At which biaxial strain in the (10-10) plane does the density of Al4GaSb3P2 (R3m) reach 3.988 g/cm³, within 0.006 g/cm³? Calculations with PBEsol in VASP 6.6.1 answer this. Settings other than -2.25, -1.5, -0.75 and 0 % are not available.

A first run at 0 % yields 3.953 g/cm³. Because stretching a crystal usually lowers its density, a value that is too low calls for a move to -0.75 %. That setting gives 3.992 g/cm³. This meets the target within the tolerance, and no further runs are needed.